The aim was to find the biaxial strain in the (001) plane at which Ti2N (rutile) attained a mean nearest-neighbour distance of 2.057 Å within 0.001 Å. Calculations were performed with PBE in VASP 6.6.1. Only the settings -1, -0.5, 0, +0.5 and +1 % were available for the calculations.

We started at 0 % and obtained 2.080 Å.

It is known that stretching a crystal usually moves its atoms apart. As the current value was too high, −1 % was tried next and yielded 2.057 Å. This value fell within the tolerance, so the search was concluded after two runs.